The task is to find, among 11 scandium-doped crystals that contain oxygen, a crystal whose maximum gap near the Fermi level is 1.62 eV to within 0.10 eV. Candidates are computed one by one with PBE in Quantum ESPRESSO.

For reference, the table below lists the change in volume per atom of every candidate, taken from earlier calculations.

```
candidate  crystal structure                      defect  change in volume (%)
TiGeO4                  Cmmm  Sc-doped, cell of 24 atoms                  2.25
HfSi2SnO8              I-4m2  Sc-doped, cell of 48 atoms                  0.26
Zr3HfO8                 Amm2  Sc-doped, cell of 24 atoms                 -0.11
HfZn2O4               spinel  Sc-doped, cell of 28 atoms                 -0.73
Ba2HfTiO6             P4/mmm  Sc-doped, cell of 40 atoms                  1.78
ZrHf2TiO8              I-42m  Sc-doped, cell of 48 atoms                 -0.03
Y2O3                    Ia-3  Sc-doped, cell of 40 atoms                 -1.31
BaZrO3      cubic perovskite  Sc-doped, cell of 40 atoms                 -0.04
ZrHfO4                 P-4m2  Sc-doped, cell of 24 atoms                 -0.17
CaSnO3      cubic perovskite  Sc-doped, cell of 40 atoms                  0.68
Ba2ZrTiO6              Fm-3m  Sc-doped, cell of 40 atoms                  1.87
```

We choose with a rule drawn from earlier results for scandium-doped crystals that contain oxygen: a larger change in volume per atom mostly means a smaller maximum gap near the Fermi level.

1. The search begins with Sc-doped ZrHfO4, which gives 4.31 eV.
2. The result lies above the target. We therefore move to Sc-doped TiGeO4, with a larger change in volume per atom of 2.25 %, and obtain 1.62 eV.

This is the crystal we were looking for, and the search ends here.